At which biaxial strain in the (0001) plane does the density of Sr2Cd5Pd5 (P-6m2) come to 7.842 g/cm³, within 0.020 g/cm³? We answer this with calculations using PBE in VASP. Calculations were possible only at -1.2, 0, +1.2 and +2.4 %.

The search begins at -1.2 %, with a result of 8.086 g/cm³. The value so far is too high. Since stretching a crystal usually lowers its density, the next setting should lie on the side that corrects this, so we try 0 %, which gives 7.960 g/cm³. A linear estimate from the last two runs puts the target near +1.1 %, so we run at +1.2 %, the closest setting available, and get 7.841 g/cm³. That is close enough to the target of 7.842 g/cm³, and the search stops after three runs.

Below is the full list of runs from this part of the work, in chronological order.

| strain (%) | density (g/cm³) |
|---|---|
| -1.2 | 8.086 |
| 0 | 7.960 |
| 1.2 | 7.841 |